**The biaxial strain in the (0001) plane at which Ga3SbAs2 (P3m1) reaches the in-plane stress I was after**

Using PBE in VASP 6.6.1, I looked for the biaxial strain in the (0001) plane at which the in-plane stress of Ga3SbAs2 (P3m1) equals 2.28 GPa to within 0.20 GPa. The settings available to me were limited to -2, -1, +1 and +2 %.

I started at +1 % and got 1.15 GPa. So far the value was too low. It is well established that more stretching needs more tensile stress, so the next setting to try was +2 %, and it gave 2.25 GPa. That result lies within the tolerance, so two runs were all it took.